# Selecting from crystals that contain gallium by minimum direct gap

From a set of 11 crystals that contain gallium, a crystal with a minimum direct gap of 2.57 eV, within 0.20 eV, is to be found. For this, GLLB-SC calculations in GPAW are carried out on one candidate after another. The underlying structures are those obtained from an earlier relaxation with PBEsol.

The candidates are listed below together with their mean atomic mass, which is known in advance.

| candidate | mean atomic mass (u) |
|---|---|
| GaInS3 (R32) | 56 |
| Al2GaAs2P (P3m1) | 51 |
| ScGaBi2O6 (R3) | 63 |
| K2GaAgF6 (Fm-3m) | 37 |
| AlGaSbAs (Pmm2) | 73 |
| AlGa2P3 (P3m1) | 43 |
| Ga3AsP2 (Imm2) | 58 |
| Ga2Se3 (Cc) | 75 |
| Al5GaAs6 (Pmm2) | 55 |
| AlGa5As6 (P3m1) | 69 |
| Al3GaO6 (R-3) | 25 |

Among crystals that contain gallium, earlier results indicate that a higher mean atomic mass mostly goes with a smaller minimum direct gap. The search uses this as a guide. The search starts with Ga3AsP2, for which the calculation gives 2.31 eV. As the value is too low, a candidate with a lower mean atomic mass is selected, namely GaInS3, with 56 u. Its result is 1.62 eV. Contrary to the rule of thumb, the calculation for GaInS3 moved the result away from the target. The mean atomic mass is thus not all that matters, and further candidates are examined. Since the value falls short of the target, the next candidate should have a lower mean atomic mass. The calculation for Al2GaAs2P, whose mean atomic mass is 51 u, gives 2.38 eV. This satisfies the tolerance, so the crystal is the one sought. The search required three runs in total.